For MoP (WC type), the shear modulus is to be brought to 151.89 GPa, within 0.60 GPa, by varying the pressure. Calculations with PBEsol in VASP 6.6.1 supply the values. Only the settings 0, 2, 4, 6 and 8 GPa can be computed.

The first run, at 0 GPa, gives 145.81 GPa. A value too low at the extreme setting leaves settings on one side only. Of these, 2 GPa comes next. Its result is 149.09 GPa.

By a linear estimate from the two most recent runs, the target lies at about 3.7 GPa. At 4 GPa, the nearest available setting, the result is 152.25 GPa. The target was 151.89 GPa. This result is within the tolerance, so no further run is needed.